**Determination of the biaxial strain in the (10-10) plane at which FeNiO3 (R-3) attains a given maximum atomic spin moment**

The question to be answered is at which biaxial strain in the (10-10) plane the maximum atomic spin moment of FeNiO3 (R-3) reaches 1.319 μB, within 0.010 μB. It is answered by calculations with PBE in VASP 6.6.1. It is assumed that runs are possible at -1, 0, +1 and +2 % and at no other settings.

A starting value of 1.270 μB is obtained at -1 %.

A result that is too low was obtained at the extreme setting used first. Hence only the settings on the remaining side need be considered. With 0 %, the value 1.297 μB is found.

Drawing a straight line through the two most recent results places the target at about +0.8 %. The calculation is carried out at +1 %, the setting closest to this, giving 1.325 μB.

This is within the tolerance, and the search is ended.